This entry determines the pressure at which BaSrZr2O6 (Imm2) attains a minimum direct gap of 3.613 eV, within a tolerance of 0.005 eV. The calculations use PBEsol and were run in VASP. It should be understood that results can be obtained solely at 0, 4, 8 and 16 GPa.

The search begins at 16 GPa, where the value obtained is 3.686 eV.

The next run uses 4 GPa and gives 3.616 eV. It was chosen because the first run, at a setting at one end of the range, had given a value that was too high, which left only settings on one side. This result agrees with the target of 3.613 eV within the tolerance, and the search ends after two runs.